We determine the share of O replaced by S at which the density of LaCO (C2/m) reaches 4.905 g/cm³ to within 0.040 g/cm³, using r2SCAN calculations performed with the unnamed plane-wave code. The set of settings at which runs were possible comprises 0, 25, 50, 75 and 100 % and no others.

A first calculation is made at 0 %, giving 5.341 g/cm³. A result that is too high at the outermost setting leaves only one direction open. The subsequent run therefore used 25 %, for which the value was 4.922 g/cm³. This falls within the tolerance, and the search is accordingly concluded.